This search concerns AsP (single layer): which biaxial strain in its plane brings its ionisation energy to 4.67 eV, within 0.02 eV? Each run is a calculation with PBE+D3 in Quantum ESPRESSO 7.5. The crystal structures had been relaxed beforehand with a different method, PBEsol. Only the settings -1.5, -0.75, 0, +0.75 and +1.5 % are available for runs.

Starting at 0 %, the result is 4.50 eV. The value is too low, but a single run does not indicate the direction. A second run at +1.5 % gives 4.67 eV. Since this is within the tolerance, the search is closed, having taken two runs in total.